Target: a mean nearest-neighbour distance of 3.055 Å ± 0.010 Å for BiSbTe3 (R3m), by adjusting the share of Te replaced by Se. Calculations: LDA, CP2K. Runs are restricted to 0, 33.3, 66.7 and 100 %, and no other settings can be requested.

A first run at 100 % yields 2.850 Å.

Since the first run already sat at the end of the range and fell short of the target, only settings on one side are left. Next is 33.3 %: 2.983 Å.

This moves toward the target without reaching it. Going on to 0 % gives 3.051 Å.

This is within the tolerance, so the search ends.